The question here is which biaxial strain in the (0001) plane brings the mean nearest-neighbour distance of AlGa2InO6 (R3) to 1.974 Å, within 0.002 Å. I ran PBE in VASP to find it. The available runs cover 0, +1, +2 and +3 % and nothing in between.

The run at 0 % comes out at 1.953 Å.

At this point the value was too low, and it is known that stretching a crystal usually moves its atoms apart. Following that, I tried +2 %, which gave 1.974 Å.

This lies close enough to the target of 1.974 Å, and I stopped after two runs.